Finding the biaxial strain in the (110) plane that gives Ba2ZrTiO6 (P4/mmm) the right in-plane stress

At what biaxial strain in the (110) plane does Ba2ZrTiO6 (P4/mmm) arrive at an in-plane stress of −6.6 GPa, give or take 0.6 GPa? The search below answers this with PBE calculations in VASP. Because runs can only be performed at -2, -1, +1 and +2 %, the question comes down to choosing among these settings.

Starting at +2 %, the calculation returns 5.8 GPa. It is known that more stretching needs more tensile stress. Since the value found so far is too high, the search shifts accordingly to +1 %, where the result is 3.0 GPa. A straight line through the last two runs reaches the target at about −2.4 %. The nearest available setting is −2 %, which gives −7.0 GPa. This result is close enough to the target of −6.6 GPa, and the search stops.